## Debye temperature across crystals of space group R-3: locating a wanted value

Our target is a Debye temperature of 370.75 K, with a tolerance of 7.00 K, somewhere among 8 crystals of space group R-3. We calculate the candidates one by one with PET-MAD-S 1.6 in UPET 0.3.1. For every candidate, the mean atomic mass is known beforehand and given below.

| candidate | mean atomic mass (u) |
|---|---|
| GaInF6 | 37.3 |
| LiBiCl6 | 53.6 |
| TiZnBr6 | 74.1 |
| Ge | 72.6 |
| MgGeO3 | 29.0 |
| HfZnF6 | 44.7 |
| LiBiF6 | 41.2 |
| LiBiBr6 | 86.9 |

For crystals of space group R-3, earlier results suggest that the Debye temperature is mostly lower when the mean atomic mass is higher. The choice of candidates follows this trend.

The search begins with LiBiF6, whose Debye temperature is 279.02 K. The target lies above this result, so the search continues with MgGeO3, which has a lower mean atomic mass of 29.0 u. It yields 716.96 K. Fitting a straight line to the last two results places the target at a mean atomic mass of about 38.6 u. GaInF6, at 37.3 u, is the closest of those left, and its result is 367.92 K. This is the crystal the search was looking for.